At what share of In replaced by Ga does the Young's modulus of InAs (zinc blende) come to 104.05 GPa, within 2.00 GPa? To answer this, we carried out r2SCAN calculations with GPAW. Only the settings 0, 25, 50, 75 and 100 % are accessible in these calculations.

At 0 %, the first calculation yields 72.96 GPa. Because the first run was made at an extreme setting and its value came out too low, the search can move in one direction only. With 50 %, the result is 92.15 GPa. Fitting a straight line to the last two points gives an estimate of about 81 %. The next run is at the nearest available setting, 75 %, and gives 103.44 GPa. This value is close enough to the target of 104.05 GPa, and no further runs are needed.

For reference, every run discussed so far is collected in the following table in the order it was made.

| share replaced (%) | Young's modulus (GPa) |
|---|---|
| 0 | 72.96 |
| 50 | 92.15 |
| 75 | 103.44 |